This entry searches for the shear strain between [100] and [010] at which Cu3PSe2S2 (C2) has a band gap of 1.342 eV, within 0.006 eV. All runs use HSE06+D4 in the unnamed code. Before these calculations, all structures had been relaxed with PBEsol. Runs are available only at 0, +2.25, +4.5 and +6.75 %.

Run 1 at +2.25 % gives 1.319 eV. This is below the target. To find the direction, a second run is made at 0 %. It gives 1.344 eV. That is close enough to 1.342 eV. Search done after two runs. An interpolation between the runs puts exactly 1.342 eV at about +0.18 %.